To determine which of 13 crystals that contain molybdenum has a formation energy of −1.28 eV/atom (tolerance 0.05 eV/atom), successive LDA calculations were performed in VASP, one candidate at a time.

The candidates and their known mean atomic masses are listed in the table below.

| candidate | mean atomic mass (u) |
|---|---|
| MoPb2 (P6_222) | 170.1 |
| TaMo3N2 (C2/m) | 82.8 |
| PtIrWMo (Pmmm) | 166.8 |
| HfMoSi2 (Pmm2) | 82.7 |
| Nb2MoN3 (Cmcm) | 54.0 |
| ReMoSe3S (P3m1) | 91.9 |
| TiAlMo2 (Heusler) | 66.7 |
| TaWMo (Fmm2) | 153.6 |
| WMoO5 (I4mm) | 51.4 |
| WMoSiN (Pmm2) | 80.5 |
| TaCo4Ni2Mo (Amm2) | 78.8 |
| Ta3Co8Mo (P3m1) | 92.5 |
| AlMoN2 (P3m1) | 37.7 |

Among crystals that contain molybdenum, earlier results show that a higher mean atomic mass generally goes with a higher formation energy. This trend guided the choice of candidates. TaMo3N2 was calculated first, with a formation energy of −0.73 eV/atom. Since the value was too high, WMoO5 was calculated next, its mean atomic mass of 51.4 u being lower. The result was −2.18 eV/atom. A linear estimate based on the two latest results puts the target near a mean atomic mass of 70.9 u. The nearest remaining candidate is TiAlMo2, with 66.7 u, which yielded −0.01 eV/atom. Joining the last two results by a straight line gives a mean atomic mass of approximately 57.7 u for the target. The candidate nearest to this, Nb2MoN3 (54.0 u), returned −1.26 eV/atom. This crystal thus satisfies the target of −1.28 eV/atom and concludes the search.